The aim of this search is to find which of 11 crystals of four elements has a band gap of 1.89 eV, within 0.06 eV. The band gap is calculated for one candidate at a time with PBEsol+D3 in PySCF. All calculations start from structures that had previously been relaxed with PBEsol.

The table below gives the known mean atomic mass for every candidate.

| candidate | structure | mean atomic mass (u) |
|---|---|---|
| ZnGa4CdO8 | F-43m | 41.76 |
| AlGaAsP | Pm | 50.65 |
| Zn3TeSeS | P3m1 | 72.46 |
| Al3SbAsP | C222_1 | 51.43 |
| AlBBiAs | R3m | 80.42 |
| KAgSb2S4 | C2 | 64.84 |
| K4ZnAsP | R3m | 46.81 |
| BiSbTe2S | Pm | 123.60 |
| Cd4Te2SeS | Amm2 | 101.98 |
| Al2Ga2AsP3 | Pm | 45.16 |
| Cs2CdHgBr6 | P-3m1 | 105.82 |

Within crystals of four elements, earlier results suggest that the band gap is mostly smaller where the mean atomic mass is higher. The candidates are chosen with this in mind. The first candidate is KAgSb2S4, whose band gap comes out as 0.56 eV. The result lies below the target. Accordingly, ZnGa4CdO8 was selected, whose mean atomic mass of 41.76 u is lower. Its calculation yielded 1.89 eV. This crystal meets the requirement, and the search is accordingly closed.